Which of 10 crystals that contain titanium reaches a density of 8.269 g/cm³, within 0.300 g/cm³, is settled by calculation. With PET-MAD-S 1.6 in UPET, the candidates are treated one at a time.

What we know in advance is the mean atomic mass of each candidate, shown in the table below.

| candidate | mean atomic mass (u) |
|---|---|
| HfTi3Si4 (Pmc2_1) | 54.3 |
| TiTa (P3m1) | 114.4 |
| TiTaSiGe (Cm) | 82.4 |
| Ti2C (Fd-3m) | 35.9 |
| TiAlMo2C2 (P6_3/mmc) | 48.5 |
| Ti3InC (Pm-3m) | 54.1 |
| HfTiNb2O8 (Pm) | 45.0 |
| TiTa2N3 (I4/mmm) | 75.3 |
| TiSi2 (Cmcm) | 34.7 |
| TiTa3C3 (R3m) | 89.5 |

Earlier results for crystals that contain titanium show that those with a higher mean atomic mass mostly have a higher density. This guides the choice of the next candidate.

For TiSi2, the first candidate, the calculation gives a density of 4.077 g/cm³. To bring the value up, we move to a higher mean atomic mass and take TiTa2N3, at 75.3 u. The calculation gives 12.027 g/cm³. The two latest results, taken on a straight line, point to a mean atomic mass of roughly 56.1 u. We choose HfTi3Si4, whose mean atomic mass of 54.3 u is the nearest remaining, and obtain 5.856 g/cm³. At this point the search ends without a match. The results so far, together with the rule that guided the search, indicate that the crystal we want should have a mean atomic mass between 54.3 u and 75.3 u. None of the untried candidates falls in that range. The closest result came from HfTi3Si4, at 5.856 g/cm³.